We want to find the biaxial strain in the (0001) plane at which CrAgS2 (R3m) has a maximum zone-centre phonon frequency without LO shift of 382 cm⁻¹, within 1 cm⁻¹. The runs are done with PBEsol, using the unnamed plane-wave code. We should keep in mind that runs can only be made at the following settings: -2, -1, 0, +1 and +2 %.

The first calculation is done at 0 %. It gives 379 cm⁻¹. The result lies below the target, and one run alone does not tell us the direction. At -2 % we get 385 cm⁻¹. A straight line through the last two runs reaches the target at about -1.0 %. The nearest available setting is -1 %, and it gives 382 cm⁻¹. This is within the tolerance, and the search is complete after three runs.